Problem: which of 14 films with (010) faces has an electron affinity of 1.739 eV, within 0.200 eV? I calculate the electron affinity with LDA in VASP, one candidate at a time.

The table below shows the band gap for every candidate, taken from earlier calculations.

| candidate | crystal structure | film | band gap (eV) |
|---|---|---|---|
| Ge5Te4S(010) | Cm | 8.1 Å | 0.5 |
| ZrHfO4(010) | Pc | 15.0 Å | 3.5 |
| Ge2SiN4(010) | P2_1/m | 4.5 Å | 0.5 |
| NbAlO4(010) | Cmmm | 6.5 Å | 2.9 |
| Si2N2O(010) | Cmc2_1 | 11.0 Å | 3.1 |
| GaB2AsN2(010) | Cm | 7.5 Å | 1.0 |
| Nb2O5(010) | Pmmn | 19.3 Å | 0.9 |
| Li2TaNbN4(010) | C2/m | 6.1 Å | 1.5 |
| Mg4CdO5(010) | Immm | 4.3 Å | 2.3 |
| TiSiO4(010) | Cmmm | 12.5 Å | 1.0 |
| LaYO3(010) | P2_1/m | 5.6 Å | 2.5 |
| TiO2(010) | Pbcn | 8.1 Å | 2.6 |
| La2YScO6(010) | Cm | 3.7 Å | 3.1 |
| AlIn3As4(010) | Cm | 6.3 Å | 0.3 |

In earlier results for films with (010) faces, the electron affinity is mostly smaller when the band gap is larger. This tells me which candidate to try.

I start with GaB2AsN2(010), whose electron affinity comes out as 4.298 eV. To bring the value down I need a larger band gap, so I calculate La2YScO6(010) (3.1 eV) and find 1.704 eV. This crystal meets the requirement, and the search ends.